Crystals that contain barium with a specified band gap

Problem: which of 11 crystals that contain barium has a band gap of 1.95 eV within 0.10 eV? The band gap is calculated one candidate at a time with PBEsol in CP2K. Known formation energy of the candidates (earlier calculations):

<table>
<tr><th>candidate</th><th>structure</th><th>formation energy (eV/atom)</th></tr>
<tr><td>Ba2HfVO6</td><td>P4/mmm</td><td>−3.131</td></tr>
<tr><td>BaPtS3</td><td>P6_3/mmc</td><td>−1.096</td></tr>
<tr><td>BaSrZrTiO6</td><td>F-43m</td><td>−3.294</td></tr>
<tr><td>Ba2SrTi3O9</td><td>Amm2</td><td>−3.238</td></tr>
<tr><td>BaSr2Ti2SnO9</td><td>P3m1</td><td>−2.882</td></tr>
<tr><td>Ba2Sn2Te3Se3</td><td>P-6m2</td><td>−0.786</td></tr>
<tr><td>BaCaZr2O6</td><td>P4/mmm</td><td>−3.304</td></tr>
<tr><td>BaZn2AsP</td><td>P3m1</td><td>−0.620</td></tr>
<tr><td>Ba4Te3Se</td><td>Pm-3m</td><td>−1.824</td></tr>
<tr><td>Ba4As3</td><td>I-43d</td><td>−1.085</td></tr>
<tr><td>BaTiO3</td><td>Amm2</td><td>−3.216</td></tr>
</table>

Rule from earlier results, limited to crystals that contain barium: a higher formation energy mostly goes with a smaller band gap. This rule guides the choice. Starting with BaPtS3, the calculated band gap is 0.48 eV. Since the value lies below the target, Ba2HfVO6 is chosen for its lower formation energy of −3.131 eV/atom. It yields 0.00 eV. For Ba2HfVO6 the value departs from the target against the expected trend. Factors other than the formation energy evidently contribute, and the search proceeds. Since the value lies below the target, BaCaZr2O6 is chosen for its lower formation energy of −3.304 eV/atom. It yields 3.13 eV. A linear estimate gives about −3.239 eV/atom for the formation energy required. Among the candidates not yet calculated, Ba2SrTi3O9 is closest at −3.238 eV/atom. Its result is 2.00 eV. This is the crystal sought. The search is complete after four runs.